The aim is to find the biaxial strain in the (001) plane giving ScNi2 (cubic Laves) a density of 6.55 g/cm³, accurate to 0.01 g/cm³. Each run is a PBE calculation in the unnamed plane-wave code. Only the settings -1, -0.5, 0, +0.5 and +1 % are available for runs.

The first run, at 0 %, gives 6.53 g/cm³. The value so far is too low. Since stretching a crystal usually lowers its density, the next run moves to −1 %, which gives 6.59 g/cm³.

Drawing a straight line through the last two results puts the target at roughly −0.33 %. We therefore run at −0.5 %, the closest setting available, and get 6.56 g/cm³. This meets the target of 6.55 g/cm³ within the tolerance, so no further runs are needed.